## The distance to the site's neighbours of LiGaTe2 (R3m) as a function of share of Li replaced by Hg

The search concerns LiGaTe2 (R3m) and asks which share of Li replaced by Hg brings its distance to the site's neighbours to 2.8867 Å, within 0.0020 Å. The answer is obtained from PBE calculations in the unnamed plane-wave code. Calculations are available only at 0, 7.69, 14.29 and 25 %.

The search begins at 7.69 %, where the result is 2.8818 Å. This is below the target. As a single run does not show which direction to take, a second run is made at 25 %. It gives 2.8866 Å. The result meets the target of 2.8867 Å within the tolerance, so the search stops after two runs.